At what biaxial strain in its plane does the ionisation energy of ZrBrN (single layer) reach 6.234 eV, within 0.010 eV? Calculations with PBEsol in GPAW 26.7.0 answer this. Only -2, -1, 0, +1 and +2 % can be used as settings.

The search starts at 0 %. The result there is 6.252 eV. The value lies above the target. A second point is needed. At -1 %, the result is 6.203 eV. The target of 6.234 eV is bracketed by -1 % and 0 %. These are adjacent settings. Neither result lies within the tolerance. 0 % gives the closest value, 6.252 eV. On a straight line between the two, the target is reached at about -0.4 %.